This search uses PBEsol in Quantum ESPRESSO to find the pressure at which LaN (rock salt) reaches a mean nearest-neighbour distance of 2.573 Å within 0.003 Å. Keep in mind that the search is limited to the settings 0, 3, 6 and 9 GPa, because runs can only be carried out at these.

A first run at 0 GPa returns 2.626 Å. The result so far is too high. Since pressure usually brings the atoms closer together, the next setting should lie on the side that corrects this, so we ran 3 GPa, which gave 2.608 Å. From a linear estimate based on the last two runs, about 8.8 GPa should reach the target. The closest setting available is 9 GPa, giving 2.572 Å. The value is within the tolerance, which completes the search after three runs.